Here we search for a formation energy of -0.43 eV/atom, within 0.08 eV/atom, among 10 crystals that contain titanium. Candidates are calculated one at a time with PBEsol in the unnamed code.

Earlier calculations give the mean nearest-neighbour distance of each candidate, listed in the table below.

\begin{tabular}{lrr}
\hline
candidate & structure & mean nearest-neighbour distance (Å) \\
\hline
Ti3MoSi2 & Fmm2 & 2.54 \\
ZrTi3B8 & P6/mmm & 1.96 \\
Ti2NbSi4Ge2 & C222 & 2.56 \\
TiRuPb2O6 & P4/mmm & 2.11 \\
HfTiAl4 & F-43m & 2.74 \\
TiNbCr2O8 & Cmmm & 1.93 \\
Ti2NbC2N & I4mm & 2.11 \\
TiAlCu2 & P4/mmm & 2.56 \\
ZrTiIrMo & F-43m & 2.75 \\
Sr2TiGeO6 & P-3m1 & 2.07 \\
\hline
\end{tabular}

To choose the next candidate, we use a trend seen in earlier results for crystals that contain titanium: those with a larger mean nearest-neighbour distance mostly have a higher formation energy.

1. First we calculate TiNbCr2O8 and obtain -2.46 eV/atom.
2. Since we are below the target, we move to a larger mean nearest-neighbour distance and try HfTiAl4, with a mean nearest-neighbour distance of 2.74 Å. This gives -0.38 eV/atom.

This lies within the tolerance of the target, so we have found our crystal.